## A step-by-step screen of crystals that contain copper for a wanted minimum direct gap

Suppose we need a crystal with a minimum direct gap of 1.57 eV, within 0.04 eV, and we have 9 crystals that contain copper to choose from. The minimum direct gap is calculated with B3LYP in VASP 6.6.1, one candidate at a time. Before these calculations, the crystal structures had already been relaxed with a different method, r2SCAN.

We already know the mean atomic mass for all candidates, and it is listed below.

```
candidate	structure	mean atomic mass (u)
Cu2HgSiTe4	I-42m	108.3
Cu2ZnSnSe4	I-4	78.4
CuAgSb2S4	Pmn2_1	67.9
CuAgSb2Se4	Pmn2_1	91.4
ZnCu2GeTe2Se2	P1	84.8
Ga2CuAuSe4	I-4	89.5
K5CuS3	P-62m	39.5
LiGa2CuSe4	I-4	65.7
Ga2CuAgSe4	I-4	78.3
```

Earlier results for crystals that contain copper show that those with a higher mean atomic mass mostly have a smaller minimum direct gap, and we can use this to guide our choice. To get started, we calculate ZnCu2GeTe2Se2 and obtain 1.14 eV. That falls short of the target, so we move to a lower mean atomic mass and calculate CuAgSb2S4 (67.9 u). The result is 2.09 eV. A linear estimate from the last two results gives a mean atomic mass of about 77.2 u. The closest remaining candidate is Ga2CuAgSe4, at 78.3 u. The result is 1.58 eV. With this result we have found the crystal we were after, and no further calculations are needed. In total, the search for 1.57 eV took three runs.